We searched 11 crystals of four elements for one with an effective electron mass of 0.40 mₑ, within 0.04 mₑ. Each candidate was calculated in turn with r2SCAN in the unnamed plane-wave code.

Earlier calculations give the band gap of every candidate. These values are listed below.

```
candidate    structure  band gap (eV)
LiHf2BiO6       P4/mmm           2.45
Y2ScInN4         I-4m2           1.22
Y2ScGaN4            Pm           2.01
YSc2InO6            R3           4.55
Ba2InPO6        P4/mmm           0.71
La2ZnSiO6          R-3           4.64
Y2ZnNiO6           R-3           1.62
LuAl2GaO6           R3           5.04
Ba2SrSn3O9        Cmmm           1.76
AlGa2In3As6         P1           0.66
BaSc2HfO6          R32           3.45
```

The choice of candidates followed a trend from earlier results for crystals of four elements. In these, the band gap and the effective electron mass mostly rise together.

The first candidate is Ba2SrSn3O9. Its effective electron mass is 0.20 mₑ. The value is too low. The next candidate, LiHf2BiO6, has a larger band gap of 2.45 eV and gives 0.47 mₑ. A straight line through the last two results points to a band gap near 2.27 eV. The nearest candidate left is Y2ScGaN4 (2.01 eV), and it gives 0.39 mₑ. Its value matches 0.40 mₑ within the tolerance, so this crystal is the one we looked for.